Searching crystals of space group P6/mmm for a target Debye temperature

The aim is to find, among 12 crystals of space group P6/mmm, one with a Debye temperature of 1019.99 K (tolerance 30.00 K). Each candidate is calculated in turn with PBEsol in VASP.

Earlier calculations give the volume per atom of each candidate:

```
candidate	volume per atom (Å³)
YCo3B2	10.5
TiCu2	12.8
HfTi3B8	8.8
HfNb3B8	9.2
Hf3AlB8	9.4
AlB2	8.5
YSc3B8	10.4
Ti	16.4
Sn	26.9
LaAl3Pd2	18.2
LaGa2	23.1
ZrB2	10.1
```

Following earlier results for crystals of space group P6/mmm, in which a larger volume per atom mostly came with a lower Debye temperature, the choice is made accordingly. The search begins with LaGa2, at 335.92 K. Below the target, hence HfNb3B8 next, whose volume per atom of 9.2 Å³ is smaller. Result: 828.39 K. Since the value is too low, we pick AlB2 with its smaller volume per atom (8.5 Å³) and obtain 1057.39 K. Above the target, hence HfTi3B8 next, whose volume per atom of 8.8 Å³ is larger. Result: 1008.84 K. The target, 1019.99 K, is met within tolerance, so the search ends with this crystal after four runs.